**Selecting from crystals of the CsCl type by Debye temperature**

Search over 11 crystals of the CsCl type for a Debye temperature of 120 K, within 8 K. One CHGNet 0.3.0 calculation per candidate, run in the chgnet package.

Candidates with their known mean atomic mass:

\begin{tabular}{lr}
\hline
candidate & mean atomic mass (u) \\
\hline
YMg & 56.6 \\
YHg & 144.7 \\
VMn & 52.9 \\
ZrV & 71.1 \\
AlIr & 109.6 \\
MgSc & 34.6 \\
LiPb & 107.1 \\
VFe & 53.4 \\
HfCo & 118.7 \\
VRu & 76.0 \\
YAu & 142.9 \\
\hline
\end{tabular}

The choice of candidates follows a trend seen earlier for crystals of the CsCl type. Those with a higher mean atomic mass mostly have a lower Debye temperature.

First candidate: VMn, Debye temperature 312 K.

Too high, so a crystal with a higher mean atomic mass is next: YAu (mean atomic mass 142.9 u). It gives 103 K.

To bring the value up, HfCo is chosen for its lower mean atomic mass (118.7 u). Result: 157 K.

Outcome of the search: no match. By the guiding rule and the data, the wanted mean atomic mass lies between 118.7 u and 142.9 u, and no untried candidate has a value between these two. Runs made: three runs. Closest value: 103 K, for YAu.